**Finding the biaxial strain in the (001) plane that gives BaCaTi2O6 (P4mm) a chosen minimum direct gap**

We want to find the biaxial strain in the (001) plane at which the minimum direct gap of BaCaTi2O6 (P4mm) comes to 2.45 eV, to within 0.01 eV, and use PBE calculations in GPAW 26.7.0 for this purpose. The calculations can only be run at the following settings: -3, -1.5, 0, +1.5 and +3 %.

At 0 %, the starting point, the result is 2.38 eV. Too low, then. To learn which way to go, a second run is made at -3 %, and it gives 2.45 eV. This result is close enough to the target of 2.45 eV, and the search stops after two runs.